For Ti2N (rutile), we look for the biaxial strain in the (001) plane that gives a volume per atom of 12.7 Å³ within 0.1 Å³. The volume per atom is calculated with PBE, using VASP. For this question, the set of allowed settings is fixed: 0, +1.2, +2.4 and +3.6 %.

The first setting tried is 0 %, which gives 12.4 Å³. At this point the result is too low. It is known that stretching a crystal usually gives it more volume. Applying this, the next setting is +2.4 %, and the run gives 12.9 Å³. The linear estimate from the last two runs is about +1.4 %. At +1.2 %, the nearest available setting, the result is 12.7 Å³. The result meets the target of 12.7 Å³ within the tolerance. The search stops here.